Finding the pressure that gives CuI (zinc blende) a chosen shortest interatomic distance

This section searches for the pressure that brings the shortest interatomic distance of CuI (zinc blende) to 2.156 Å, to within 0.020 Å, using PBE calculations in the unnamed code. For this question the available settings are -2, -1, 0, 3, 7, 15, 30, 50, 75 and 100 GPa. No other values can be computed.

Starting at −1 GPa, the calculation gives 2.656 Å. Here the value is too high, and pressure usually brings the atoms closer together. This points to 7 GPa as the next setting, which yields 2.522 Å. The last two results, joined by a straight line, reach the target at about 28.9 GPa. A run at 30 GPa, the nearest setting, gives 2.360 Å.

Drawing a straight line through the two latest points puts the target at roughly 59.0 GPa. At 50 GPa, the nearest available setting, the result is 2.284 Å. Following a straight line through the last two runs, the target lies near 83.7 GPa. The next run uses 75 GPa, the nearest setting, and gives 2.218 Å. A linear estimate from the last two results places the target near 98.5 GPa, so the next run is at 100 GPa, the closest setting. It gives 2.170 Å. This is within the tolerance of the target, so the search ends after six runs.